Consider HfIn2GeO7 (Cm). Calculations with MACE-MPA-0 in MACE are used to find the biaxial strain in the (001) plane at which its density equals 6.22 g/cm³, to within 0.02 g/cm³. Only the settings -3, -1.5, 0, +1.5 and +3 % are open to calculation, so the search proceeds over this list alone.

Starting at 0 %, we find 6.12 g/cm³.

At this stage the value is too low. It is known that stretching a crystal usually lowers its density, and so the setting -3 % should bring the value closer to the target. The run gives 6.30 g/cm³.

If the last two results are joined by a straight line, the target falls at about -1.7 %. We calculate at -1.5 %, the available setting nearest to it, and get 6.21 g/cm³.

The result is within the tolerance of the target, so we stop here, having made three runs.